## Band gap of ZnS (zinc blende) as a function of share of S replaced by Se

The aim is to find the share of S replaced by Se at which ZnS (zinc blende) has a band gap of 1.700 eV, within 0.050 eV. Method: LDA in VASP 6.6.1. Runs are possible only at the following settings: 0, 25, 50, 75 and 100 %.

The search starts at 25 %, with a result of 1.826 eV. Too high. One point gives no direction, so the next run is at 0 %, with 2.137 eV. The direction was wrong, so the next run is at 75 %, on the other side. It gives 1.424 eV. By a straight line through the last two points, the target lies at about 46 %. 50 % is the nearest setting and gives 1.586 eV. Between 25 % and 50 % the result crosses 1.700 eV, yet neither setting lands within the tolerance. No setting in between is available. The nearest result is 1.586 eV, from 50 %. Interpolating linearly gives about 38 %.